### Tuning the density of SnS2 (Fd-3m) by biaxial strain in the (001) plane

Search for the biaxial strain in the (001) plane that brings the density of SnS2 (Fd-3m) to 4.05 g/cm³, within 0.01 g/cm³, using PBE calculations in VASP. Calculations are limited to the settings 0, +0.75, +1.5 and +2.25 %.

Starting at +1.5 % gives 4.08 g/cm³. The result is too high, and stretching a crystal usually lowers its density. Moved to +2.25 % accordingly, which gives 4.05 g/cm³. That meets the target of 4.05 g/cm³ within tolerance. No further runs needed.